The task was to set the strain along [010] under uniaxial stress so that AlGa4As5 (Cm) had a mean nearest-neighbour distance of 2.4935 Å, within 0.0004 Å. Calculations with PBE in GPAW 26.7.0 answered it. Runs were possible only at -2, -1, 0, +1 and +2 %.

The search began at -2 %, which gave 2.4787 Å. So far the result was too low. It is known that stretching a crystal usually moves its atoms apart. That pointed to 0 % as the next setting. The run gave 2.4913 Å.

The result improved but did not reach the target. At +1 %, further along, we got 2.4927 Å. The linear estimate from the last two runs was about +1.6 %. The nearest setting we could use was +2 %. There the value was 2.4938 Å. This lay within the tolerance of the target, so we stopped.